Among 12 crystals that contain indium, we look for one with an effective electron mass within 0.01 mₑ of 0.06 mₑ. Calculations with GLLB-SC in GPAW 26.7.0 are run for one candidate at a time. These calculations use structures that had already been relaxed with PBEsol. The minimum direct gap of the candidates, from earlier calculations, is as follows.

| candidate | minimum direct gap (eV) |
|---|---|
| Al3InN4 (C2/m) | 3.4 |
| AlInAs2 (I-42d) | 1.7 |
| AlGa2InAs4 (P-4m2) | 1.0 |
| Sc3InN4 (Cmmm) | 2.4 |
| AlGaIn2N4 (Cm) | 1.4 |
| GaInBi2S6 (P-6m2) | 1.6 |
| In2AsP (P3m1) | 0.7 |
| In2SiGeO7 (Cm) | 5.0 |
| Zn2GaInO5 (P6_3/mmc) | 3.1 |
| GaIn3N4 (C2/m) | 1.5 |
| GaInO3 (R-3) | 3.8 |
| Sc2GaInO6 (R3) | 6.5 |

Earlier results for crystals that contain indium show that those with a larger minimum direct gap mostly have a larger effective electron mass. This guides the choice.

1. Our first choice is In2SiGeO7, and its effective electron mass is 0.36 mₑ.
2. Since the value is too high, we choose GaInBi2S6, whose minimum direct gap is smaller, at 1.6 eV. Its result is 0.39 mₑ.
3. This runs against the rule of thumb: GaInBi2S6 takes us further from the target. Other factors besides the minimum direct gap play a part, so the search goes on. To bring the value down, we pick a crystal whose minimum direct gap is smaller: In2AsP, at 0.7 eV. The result is 0.04 mₑ.
4. A linear estimate based on the last two results points to a minimum direct gap of about 0.8 eV. We take AlGa2InAs4, whose minimum direct gap of 1.0 eV is closest among those left, and get 0.06 mₑ.

The search is therefore complete after four runs, and this crystal is the answer.